## The shear modulus of crystals that contain zinc and the search for a specified value

Which of 11 crystals that contain zinc has a shear modulus of 29.69 GPa, to within 2.00 GPa? To answer this, candidates are calculated one after another with PBE in SIESTA. The volume per atom of each candidate is known from earlier calculations and is listed below.

```json
[
  {"candidate": "ZnCdO2", "structure": "R-3m", "volume per atom (Å³)": 11.66},
  {"candidate": "Zn4CdS5", "structure": "I-4m2", "volume per atom (Å³)": 21.00},
  {"candidate": "La2ZnAu", "structure": "P4/mmm", "volume per atom (Å³)": 26.50},
  {"candidate": "Zn4TeSeS2", "structure": "P3m1", "volume per atom (Å³)": 23.14},
  {"candidate": "ZnCdHg2Te4", "structure": "I-42m", "volume per atom (Å³)": 33.93},
  {"candidate": "MgZnRh4O8", "structure": "F-43m", "volume per atom (Å³)": 11.54},
  {"candidate": "ScZn2Au", "structure": "Heusler", "volume per atom (Å³)": 16.31},
  {"candidate": "NaZnH3", "structure": "cubic perovskite", "volume per atom (Å³)": 10.07},
  {"candidate": "Zn4SeS3", "structure": "P-43m", "volume per atom (Å³)": 20.89},
  {"candidate": "Zn3CdO4", "structure": "P-43m", "volume per atom (Å³)": 13.51},
  {"candidate": "HfZnO3", "structure": "R3c", "volume per atom (Å³)": 11.88}
]
```

Among crystals that contain zinc, a larger volume per atom has in earlier results mostly gone with a lower shear modulus, and the selection is guided accordingly.

ZnCdO2 is calculated first. Its shear modulus is 62.67 GPa.

The value is above the target. A larger volume per atom is therefore sought, and Zn4TeSeS2 (23.14 Å³) is calculated next, giving 23.71 GPa.

A linear estimate from the last two results places the target near a volume per atom of 21.38 Å³. The nearest remaining candidate is Zn4CdS5, with 21.00 Å³, which yields 27.36 GPa.

A straight line through the last two results puts the target at a volume per atom of about 19.63 Å³. Of the remaining candidates, Zn4SeS3 comes closest, at 20.89 Å³, and gives 27.85 GPa.

Accordingly, this is the crystal sought, and the search is concluded.